How to find the biaxial strain in the (100) plane that gives ZnAgPt2 (Pmmm) a wanted maximum zone-centre phonon frequency without LO shift

Our question is simple to state: what biaxial strain in the (100) plane brings the maximum zone-centre phonon frequency without LO shift of ZnAgPt2 (Pmmm) to 197 cm⁻¹, to within 1 cm⁻¹? Calculations with PBEsol in VASP 6.6.1 will tell us. Runs are available at -2, -1, 0, +1 and +2 % and at no other settings.

A first calculation at +2 % yields 190 cm⁻¹. The value from the first run, made at the end of the range, is too low. The remaining settings all lie on one side, so +1 % comes next. It yields 197 cm⁻¹. This lies within the tolerance, so we are done.